### The biaxial strain in the (001) plane at which Zr2HfTiO8 (Pm) reaches a target density

For Zr2HfTiO8 (Pm), we search for the biaxial strain in the (001) plane that gives a density of 3.66 g/cm³ within 0.01 g/cm³. The calculations use SevenNet-l3i5+D3(BJ) in SevenNet. The available settings are -3, -1.5, 0, +1.5 and +3 %, and no others.

Our first run uses -3 % and returns 3.85 g/cm³. The value so far is too high. Since stretching a crystal usually lowers its density, the next run moves to 0 %, which gives 3.68 g/cm³. Continuing in the same direction, we calculate at +1.5 % and get 3.66 g/cm³. With this value inside the tolerance, no further run is needed.